For Ga2In3AsP4 (R3m), the strain along [0001] under uniaxial stress is varied until the band gap is 0.376 eV within 0.008 eV. All runs use PBE in Quantum ESPRESSO. No settings other than -1.5, -0.75, 0, +0.75 and +1.5 % are available for runs.

The search starts at -0.75 %, with a result of 0.332 eV. The result lies below the target, and a single run gives no direction. The run at +0.75 % gives 0.249 eV. A linear estimate through the last two results gives about -1.55 %. Nearest available is -1.5 %: 0.372 eV. That is close enough to the target, so the search stops here.

All runs described above are listed below in the order in which they were made.

```json
[
  {"strain (%)": -0.75, "band gap (eV)": 0.332},
  {"strain (%)": 0.75, "band gap (eV)": 0.249},
  {"strain (%)": -1.5, "band gap (eV)": 0.372}
]
```